**Adjusting thickness of a film with (100) faces to reach a target mean nearest-neighbour distance in SiO2 (rutile)**

For SiO2 (rutile), the question is which thickness of a film with (100) faces gives a mean nearest-neighbour distance of 1.7367 Å, with a tolerance of 0.0020 Å. The runs use PBEsol in VASP. Calculations are available only at 4.2, 6.3, 8.4 and 10.5 Å.

The search begins at 10.5 Å, which gives 1.7429 Å. At the first setting, which lies at the edge of the range, the value was too high. The search continues on the only side left, with 8.4 Å, and the result is 1.7367 Å. Since the value is now within the tolerance, no further runs are needed. The search took two runs in all.